The aim is to find the strain along [010] under uniaxial stress that brings the uniaxial stress of CoNi2Si6 (Immm) to −1.3 GPa, with a tolerance of 0.3 GPa. Runs were done with r2SCAN in VASP 6.6.1. Apart from -2, -1, +1 and +2 %, no settings are accessible to the runs.

At −2 %, a value of −3.2 GPa is obtained.

The value so far is too low. Since more stretching needs more tensile stress, the next run uses +1 %, which gives 1.2 GPa.

The linear estimate based on the last two points is about −0.7 %. Since −1 % is the nearest setting that can be used, it was run next and yields −1.4 GPa.

That lies within the tolerance, and no further runs were needed.